Search among films with (100) faces for a set ionisation energy

The aim is to find, among 11 films with (100) faces, one with an ionisation energy of 4.881 eV to within 0.060 eV. Each candidate is calculated in turn with PBEsol in VASP.

For each candidate, the band gap is known from earlier calculations and is shown below.

```json
[
  {"candidate": "Bi2SO2(100)", "crystal structure": "I4/mmm", "film": "3.8 Å", "band gap (eV)": 1.65},
  {"candidate": "MgZn3CdSe5(100)", "crystal structure": "Imm2", "film": "6.1 Å", "band gap (eV)": 1.67},
  {"candidate": "MgZn3O4(100)", "crystal structure": "Imm2", "film": "6.9 Å", "band gap (eV)": 1.31},
  {"candidate": "Hg3Te2Se(100)", "crystal structure": "I-4m2", "film": "4.5 Å", "band gap (eV)": 1.00},
  {"candidate": "BAsO4(100)", "crystal structure": "I-4", "film": "9.0 Å", "band gap (eV)": 3.12},
  {"candidate": "AlIn2BN4(100)", "crystal structure": "I-4", "film": "11.4 Å", "band gap (eV)": 0.37},
  {"candidate": "Si2GeC(100)", "crystal structure": "Pmn2_1", "film": "6.7 Å", "band gap (eV)": 0.34},
  {"candidate": "In3As2P(100)", "crystal structure": "I-4m2", "film": "4.3 Å", "band gap (eV)": 1.47},
  {"candidate": "Ge5C(100)", "crystal structure": "I-4m2", "film": "3.7 Å, H-capped", "band gap (eV)": 0.53},
  {"candidate": "Pb7Se2S5(100)", "crystal structure": "C2/m", "film": "8.2 Å", "band gap (eV)": 1.01},
  {"candidate": "K2MgCl4(100)", "crystal structure": "I4/mmm", "film": "9.8 Å", "band gap (eV)": 4.53}
]
```

Earlier results for films with (100) faces show that those with a larger band gap mostly have a higher ionisation energy. This guides the choice of candidates.

The first result, for BAsO4(100), is 8.463 eV. Since the value is above the target, we turn to Si2GeC(100), with a smaller band gap of 0.34 eV. It returns 4.889 eV. That meets the target of 4.881 eV within the tolerance. The search ends here, after two runs.